## Biaxial strain in the (10-10) plane as a means of fixing the density of Mo2C (CdI2 type)

The question is at which biaxial strain in the (10-10) plane the density of Mo2C (CdI2 type) comes to 8.995 g/cm³ to within 0.020 g/cm³. It is answered by calculations with mBEEF in VASP. No setting other than -1.5, -0.75, 0, +0.75 and +1.5 % can be used in the runs.

First setting: 0 %. Result: 9.183 g/cm³. The current result is too high. It is known that stretching a crystal usually lowers its density, so the search moves to +1.5 %, where the value is 9.004 g/cm³. That lies within the tolerance, and no further runs are needed.